Search over biaxial strain in the (100) plane for the volume per atom of Si5GeN8 (I-4)

The aim was a volume per atom of 9.950 Å³ for Si5GeN8 (I-4), with a tolerance of 0.010 Å³, reached by varying the biaxial strain in the (100) plane. All runs were done in UPET at the PET-MAD-S 1.6 level. Runs were available for 0, +0.75, +1.5 and +2.25 %, and only for these.

The run at +0.75 % came first and yielded 9.882 Å³.
+1.5 % was run next and gave 9.952 Å³. It lay on the side indicated by physics, since stretching a crystal usually gives it more volume and the value so far had been too low.
The result lay within the tolerance of the target, so no further runs were made.
Interpolation between the runs put exactly 9.950 Å³ at about +1.479 %.